Which of the 11 films with (10-11) faces has an ionisation energy of 9.92 eV, within 0.20 eV? To answer this, candidates were calculated one after another with r2SCAN in VASP.

The table below gives the mean nearest-neighbour distance of every candidate as known from previous calculations.

| candidate | crystal structure | film | mean nearest-neighbour distance (Å) |
|---|---|---|---|
| CdTiO3(10-11) | R-3 | 8.7 Å | 1.92 |
| GaSiO3(10-11) | P-31m | 10.1 Å | 1.76 |
| B(10-11) | R-3m | 4.0 Å | 1.68 |
| La2O3(10-11) | P-3m1 | 8.9 Å | 2.29 |
| MgAl2C2(10-11) | P-3m1 | 7.9 Å | 2.07 |
| CaZn2P2(10-11) | P-3m1 | 12.3 Å | 2.48 |
| TiO2(10-11) | P6_222 | 7.8 Å | 1.81 |
| Rb2CO3(10-11) | P6_3/mcm | 4.1 Å | 1.80 |
| BeF2(10-11) | P6_222 | 6.6 Å | 1.50 |
| GeSb2Te2Se2(10-11) | R-3m | 10.6 Å | 2.71 |
| CaZn2Sb2(10-11) | P-3m1 | 10.2 Å | 2.74 |

In previous work on films with (10-11) faces, crystals with a larger mean nearest-neighbour distance were found for the most part to have a lower ionisation energy. This observation informed the order in which candidates were examined. The search started with GeSb2Te2Se2(10-11), yielding 4.60 eV. The result lies below the target. The next candidate, B(10-11), has a smaller mean nearest-neighbour distance (1.68 Å) and gave 5.27 eV. With the result below the target, the search moved to BeF2(10-11), whose mean nearest-neighbour distance is smaller at 1.50 Å, and obtained 9.83 eV. As the value lies within the tolerance, this is the crystal sought, found after three runs.